The search for a specified maximum zone-centre phonon frequency without LO shift among crystals of three elements

The task is to find, among 11 crystals of three elements, a crystal whose maximum zone-centre phonon frequency without LO shift is 224.4 cm⁻¹, with a tolerance of 20.0 cm⁻¹. Each candidate is calculated in turn using PET-OMat-S in UPET. Each candidate's volume per atom, known from earlier work of this kind, is given in the table that follows.

```
candidate,structure,volume per atom (Å³)
Cu2SnSb,P-6m2,19.48
BaSrSi4,P-3m1,24.66
Li2NiO2,Immm,9.77
IrMoO5,Amm2,13.38
HgPb2Te3,Imm2,34.79
Ti3Si3N8,P-6,12.33
WMoSi,P3m1,15.21
TaWC2,P4/mmm,10.87
Ag2Ir3Ru5,Cmmm,14.72
Al3Ru2W3,Pmm2,14.93
FeCoSi,P-3m1,10.89
```

For crystals of three elements, previous results indicate that the maximum zone-centre phonon frequency without LO shift is mostly lower where the volume per atom is larger. The search makes use of this when choosing the next crystal.

We start with Li2NiO2. Its maximum zone-centre phonon frequency without LO shift is 616.3 cm⁻¹.

As the result lies above the target, the next choice is Cu2SnSb, with a larger volume per atom of 19.48 Å³. It gives 217.2 cm⁻¹.

The result fits the target, so this is the crystal in question. In all, two runs were made.